Task: among 13 tantalum vacancies in crystals that contain carbon, find one with a defect formation energy of 4.41 eV ± 0.07 eV. Candidates are calculated one by one with SevenNet-0 in SevenNet 0.13.0. From earlier calculations, the outward shift of the neighbours is available for every candidate. These values are tabulated below.

```
candidate   crystal structure                                                                 defect  mean outward shift of neighbours (Å)
TiTa3Al2C2               P3m1                             Ta vacancy (site 2 of 3), cell of 31 atoms                                  0.02
TiTaSi2C4                P3m1                                           Ta vacancy, cell of 31 atoms                                  0.06
HfTaNbC3                 Imm2                                           Ta vacancy, cell of 29 atoms                                  0.09
TaNbC                    P2/m                                           Ta vacancy, cell of 23 atoms                                  0.07
Hf2TaNbC4                P2/m                                           Ta vacancy, cell of 31 atoms                                  0.07
Ta2WMoC4                 Amm2                             Ta vacancy (site 1 of 2), cell of 23 atoms                                  0.08
TaNb3C4                 Pm-3m                                           Ta vacancy, cell of 31 atoms                                  0.05
ZrTaC2                   R-3m                                           Ta vacancy, cell of 27 atoms                                  0.11
TaSiC2                    R3m                                           Ta vacancy, cell of 27 atoms                                  0.11
Ta2VC3                 I4/mmm                                           Ta vacancy, cell of 29 atoms                                  0.04
Ta3SiC4                 P-43m                                           Ta vacancy, cell of 31 atoms                                  0.29
TaC                    I4/mmm  Ta vacancy, −1.6% biaxial strain in the (001) plane, cell of 31 atoms                                  0.02
TaNbC2                   R-3m                                           Ta vacancy, cell of 27 atoms                                  0.06
```

For tantalum vacancies in crystals that contain carbon, a larger outward shift of the neighbours has mostly been found together with a higher defect formation energy in earlier results. The next candidate was selected on this basis.

The first candidate is the Ta vacancy in TaNbC. Its defect formation energy comes out as 3.94 eV.

To raise the value, the Ta vacancy in ZrTaC2 is calculated (outward shift of the neighbours 0.11 Å, larger): 5.33 eV.

The target corresponds, by a straight line through the two latest results, to an outward shift of the neighbours of about 0.08 Å. The Ta vacancy in Ta2WMoC4 is closest at 0.08 Å. It gives 3.92 eV.

Linear estimate: outward shift of the neighbours about 0.09 Å. The closest remaining candidate is the Ta vacancy in HfTaNbC3, at 0.09 Å. Result: 4.37 eV.

This crystal is the one sought, and the search ends here.